Search over pressure for a target density in ZnAlAuO4 (R3m)

The question addressed here is what pressure gives ZnAlAuO4 (R3m) a density of 7.734 g/cm³, within 0.030 g/cm³. It is answered by a sequence of LDA calculations in SIESTA. Calculations are available only at the following settings: 0, 4, 8 and 16 GPa.

The initial setting is 0 GPa, and the corresponding result is 7.587 g/cm³. So far the result is too low. It is known that pressure raises the density. The search therefore moves to 8 GPa, which yields 7.873 g/cm³.

The straight line defined by the last two runs meets the target at approximately 4.1 GPa. The next run is therefore made at 4 GPa, the nearest available setting, giving 7.734 g/cm³. With this result inside the tolerance, the search is complete after three runs.